For WS2 (P6_3/mmc), the question is what strain along [1-100] under uniaxial stress gives a density of 7.65 g/cm³, within 0.01 g/cm³. Runs at different settings were calculated in VASP with PBE+D3(BJ). Calculations can only be carried out at the following settings: 0, +1.5, +3 and +4.5 %.

Starting at 0 %, the calculated value is 7.88 g/cm³. At this stage the value is too high. Since stretching a crystal usually lowers its density, the search moved to +3 %, and the calculation there gave 7.73 g/cm³. The last two results suggest, using a straight line, that the target lies at about +4.6 %. The run at +4.5 %, the nearest available setting, gives 7.65 g/cm³. This is within the tolerance of the target, so the search ends here.